Using LDA in GPAW 26.7.0, candidates from 11 crystals that contain silicon are calculated in turn to find a minimum direct gap of 2.11 eV, within 0.20 eV.

Known volume per atom of the candidates, taken from earlier calculations:

| candidate | structure | volume per atom (Å³) |
|---|---|---|
| SrSiO3 | cubic perovskite | 9.582 |
| SiO2 | I4_1/amd | 8.544 |
| SiS2 | P6_222 | 25.372 |
| Si3Ge4Sn | P-43m | 22.447 |
| SiGe | P-3m1 | 20.915 |
| AgAuHgSiS4 | I-4 | 21.036 |
| SiO2 | rutile | 7.769 |
| Si7PbC8 | F-43m | 10.982 |
| SiO2 | C2 | 17.034 |
| SiC | wurtzite | 10.207 |
| Si3Ge | P-4m2 | 20.324 |

In crystals that contain silicon, volume per atom is a useful guide, since earlier results mostly pair a larger volume per atom with a smaller minimum direct gap.

1. First candidate: SiO2 (C2), with a minimum direct gap of 5.68 eV.
2. The value lies above the target. A larger volume per atom is called for, and SiS2, at 25.372 Å³, gives 2.01 eV.

That matches the target of 2.11 eV within the tolerance. Search done after two runs.